Tersoff calculations in LAMMPS are used to find the biaxial strain in the (0001) plane at which the volume per atom of SiO2 (P6_322) equals 17.027 Å³ to within 0.040 Å³. Runs are available at -1.2, 0, +1.2 and +2.4 % and at no other settings.

The search opens with a run at 0 %, which gives 16.502 Å³. The value obtained so far is too low. Since stretching a crystal usually gives it more volume, the next run uses +1.2 %, which gives 16.768 Å³. Fitting a straight line through the last two runs, we expect the target near +2.4 %. The closest setting available is +2.4 %, and there the result is 17.033 Å³. That is within the tolerance, and the search stops here, after three runs in total.